Searching crystals that contain molybdenum for a given elastic constant C44

Task: search 11 crystals that contain molybdenum for an elastic constant C44 of 177.9 GPa within 6.0 GPa, running HSE06 in the unnamed plane-wave code for one candidate at a time. Start from volume per atom, known for each candidate from earlier calculations.

```
candidate  structure  volume per atom (Å³)
TaW2Mo3       P4/mmm                15.910
NbWMo2        P4/mmm                15.993
NbVMo2         F-43m                15.271
Al5Mo            R32                15.179
TaW2Mo       Heusler                16.165
Rh2WMo        P4/mmm                14.350
V2FeMo       Heusler                12.710
Nb5WMo4       P4/mmm                16.480
Mo3Ge          Pm-3n                14.808
VMo2N3           R32                 9.347
Ti3MoN4        P-6m2                 9.580
```

Earlier results for crystals that contain molybdenum show volume per atom and elastic constant C44 mostly moving in opposite directions: a larger volume per atom, a lower elastic constant C44. The next candidate is chosen accordingly.

1. First, V2FeMo. Its elastic constant C44 comes out as 98.5 GPa.
2. To bring the value up, we choose a smaller volume per atom. VMo2N3 has 9.347 Å³ and gives 192.8 GPa.
3. A straight line through the last two results puts the target at a volume per atom of about 9.878 Å³. Of the crystals left, Ti3MoN4 comes nearest (9.580 Å³), and it gives 176.3 GPa.

This crystal meets the tolerance and ends the search.